**Which of the point defects in crystals that contain germanium had the maximum gap near the Fermi level we wanted**

The question was which of 11 point defects in crystals that contain germanium had a maximum gap near the Fermi level of 0.6 eV, within 0.1 eV. We calculated the maximum gap near the Fermi level one candidate at a time, with PBEsol in GPAW. Earlier calculations had already given us the distance to the site's neighbours of all the candidates. They are listed here.

| candidate | crystal structure | defect | mean distance to neighbours (Å) |
|---|---|---|---|
| Si2Ge3Sn | Imm2 | Sb-doped, cell of 30 atoms | 2.666 |
| GeO2 | P3_221 | 5.56% N | 1.853 |
| Ge2TeSe | – | 5.56% Li, sheet | 2.719 |
| MgZnGe2O6 | R3 | B-doped, cell of 40 atoms | 2.135 |
| ZrPtGe | half-Heusler | Lu-doped, cell of 24 atoms | 2.718 |
| Si5Ge3 | R3m | Sb-doped, cell of 32 atoms | 2.568 |
| Si7Ge | Cm | 3.57% Mg | 2.562 |
| Cs2GeF6 | Fm-3m | Sn-doped, cell of 36 atoms | 1.980 |
| GeSe2 | Fdd2 | Ga-doped, cell of 36 atoms | 2.429 |
| SiGe2 | C2/m | 8.33% Al | 2.443 |
| SiGe3O8 | C2 | 12.5% Cl | 2.527 |

Among point defects in crystals that contain germanium, earlier results showed a larger distance to the site's neighbours mostly going with a smaller maximum gap near the Fermi level, and that guided which candidate we picked. The first candidate was GeO2 with 5.56% N, and its maximum gap near the Fermi level came out as 1.6 eV. With the result above the target, we chose Sn-doped Cs2GeF6, which had a larger distance to the site's neighbours at 1.980 Å, and got 6.0 eV. This time the rule of thumb failed. Sn-doped Cs2GeF6 took us further from the target, so the distance to the site's neighbours was not all that counted. We kept going. To bring the value down, the next pick had a larger distance to the site's neighbours. It was Ge2TeSe with 5.56% Li, whose distance to the site's neighbours was 2.719 Å, and the result was 0.5 eV. So this was the crystal we had been looking for.